Setting biaxial strain in the (001) plane to obtain a target density for SrZrAl2O6 (Imm2)

Runs with MACE-MPA-0 in MACE 0.3.16 were made to find the biaxial strain in the (001) plane at which SrZrAl2O6 (Imm2) had a density of 5.010 g/cm³, within 0.009 g/cm³. The set of settings at which runs could be made was restricted to -0.8, 0, +0.8 and +1.6 %.

At 0 %, the first run gave 5.126 g/cm³. At this point the result was too high. It is known that stretching a crystal usually lowers its density. The search therefore moved to +1.6 %, which gave 5.008 g/cm³. The tolerance was met at this point, and the search ended. An interpolation between the runs placed the exact value of 5.010 g/cm³ at about +1.573 %.